## Finding the pressure at which Th2P2SeS (P2_1/m) has the required lattice parameter c

At which pressure does the lattice parameter c of Th2P2SeS (P2_1/m) reach 8.18 Å, within 0.01 Å? This is answered with r2SCAN calculations in the unnamed code. The accessible settings are limited to 0, 1, 2, 3 and 4 GPa, and no intermediate values can be run.

At 2 GPa, the first run gives 8.23 Å.

At this stage the value is too high. Given that pressure usually shortens the lattice parameters, 4 GPa is the setting to try next, and it gives 8.19 Å. This meets the target: at 4 GPa the result is 8.19 Å, after two runs in total.